Finding the biaxial strain in the (0001) plane that gives Ta3NbV2N6 (P321) a specified mean nearest-neighbour distance

For Ta3NbV2N6 (P321), the biaxial strain in the (0001) plane is sought at which the mean nearest-neighbour distance equals 2.029 Å within a tolerance of 0.002 Å. The calculations are done with PBEsol in VASP. A run may be performed at each of the settings -1.6, -0.8, 0, +0.8 and +1.6 %, but at no other setting.

The search begins at 0 %, where the result is 2.047 Å. With the value too high, the choice of the next setting follows from physics: stretching a crystal usually moves its atoms apart. The run at -0.8 % gives 2.038 Å. A straight line through the last two runs reaches the target at about -1.60 %. The nearest available setting is -1.6 %, which gives 2.029 Å. This lies within the tolerance of the target value, and no further runs are needed.